Runs at different values of the strain along [0001] under uniaxial stress were performed with PBEsol in VASP in order to bring the density of NbMoN2 (P-3m1) to 8.96 g/cm³, within 0.01 g/cm³. Only the settings -4.5, -3, -1.5 and 0 % could be sampled in the runs.

The initial run is performed at −1.5 % and gives 8.91 g/cm³. It is known that stretching a crystal usually lowers its density. With the value so far too low, −4.5 % was therefore calculated next, giving 9.03 g/cm³.

A linear estimate from the last two runs places the target at about −2.8 %. The calculation is therefore performed at −3 %, the closest available setting, and yields 8.97 g/cm³. The result therefore agrees with the target of 8.96 g/cm³ within the tolerance, so no further runs were made. In total, three runs were required.